This example shows how to search for the biaxial strain in the (110) plane that brings the volume per atom of BaSr2Nb3O9 (P4/mmm) to 13.75 Å³, within 0.02 Å³. Each run is an r2SCAN calculation in VASP. Each calculation has to use one of the settings listed here: 0, +0.8, +1.6 and +2.4 %.

Starting at 0 %, we obtain 13.37 Å³.

So far the value is too low. Since stretching a crystal usually gives it more volume, the next setting to try is +1.6 %, which gives 13.62 Å³.

If we draw a straight line through the last two results, it meets the target at roughly +2.43 %. We therefore run at +2.4 %, the closest available setting, and get 13.75 Å³.

That is close enough to the target of 13.75 Å³, and we can stop.